### Which share of Hg replaced by Cd sets the lattice parameter c of HgTe (wurtzite) to a given value

The aim is the share of Hg replaced by Cd at which HgTe (wurtzite) has a lattice parameter c of 7.4612 Å (tolerance 0.0004 Å). Runs were done with Stillinger-Weber in LAMMPS 22 Jul 2025. Only 0, 16.7, 66.7, 83.3 and 100 % can be run, and nothing in between.

Starting at 0 % gives 7.4600 Å.

Too low at the extreme setting means the remaining settings are all on one side. The next run uses 16.7 % and returns 7.4619 Å.

Result: no match. The neighbouring settings 0 % and 16.7 % straddle 7.4612 Å, and neither is within the tolerance. 16.7 % is nearest, at 7.4619 Å, and a linear estimate between them places the target at about 11 %.